## Solution sheet: pressure and the change in volume per atom of FeNi5 (P-3m1)

We look for the pressure that brings the change in volume per atom of FeNi5 (P-3m1) to -1.9 %. A deviation of 0.1 % is allowed. The method is EAM, in LAMMPS 22 Jul 2025. We can run the calculation at 2, 4, 6 and 8 GPa only.

We begin at 8 GPa and get -3.6 %. The first value was too low, and it came from an end setting. Only one direction is open. The next run uses 6 GPa and gives -2.8 %. A linear estimate from the last two runs gives about 3.8 GPa. The closest setting we can use is 4 GPa. The result is -1.9 %. This meets the target -1.9 %. No further runs are needed.

Here are all the runs, in the order in which they were made.

| pressure (GPa) | change in volume (%) |
|---|---|
| 8 | -3.6 |
| 6 | -2.8 |
| 4 | -1.9 |